Which share of V replaced by Cr gives V3Si (Pm-3n) a density of 6.14 g/cm³, within 0.05 g/cm³? Runs with PBEsol in VASP 6.6.1 settle it. Calculations can be done at 0, 16.7, 50, 83.3 and 100 % and at no other setting.

The search starts at 0 %, with a result of 5.97 g/cm³. Starting at the extreme setting left a value that is too low. Every remaining setting lies on one side. The next run uses 50 % and gives 6.44 g/cm³. By a straight line through the last two points, the target lies at about 18 %. 16.7 % is the nearest setting and gives 6.13 g/cm³. This is within the tolerance of the target, so the search ends.

All runs described above are collected here in the order of execution.

| share replaced (%) | density (g/cm³) |
|---|---|
| 0 | 5.97 |
| 50 | 6.44 |
| 16.7 | 6.13 |